For SiGeO4 (P2_1/c), the strain along [100] under uniaxial stress is sought at which the band gap comes to 2.70 eV (within 0.01 eV). The runs use PBEsol in FLEUR. All calculations use structures relaxed earlier with PBE. Runs are possible only at the following settings: -1, -0.5, 0, +0.5 and +1 %.

First run: -1 %, giving 2.81 eV. An extreme setting was tried first, and its value is too high. The search therefore moves to the remaining side, starting with 0 %, which yields 2.75 eV. A straight line through the last two runs reaches the target at about +0.83 %. The nearest available setting is +1 %, which gives 2.70 eV. This matches the target of 2.70 eV within the tolerance, so the search ends after three runs.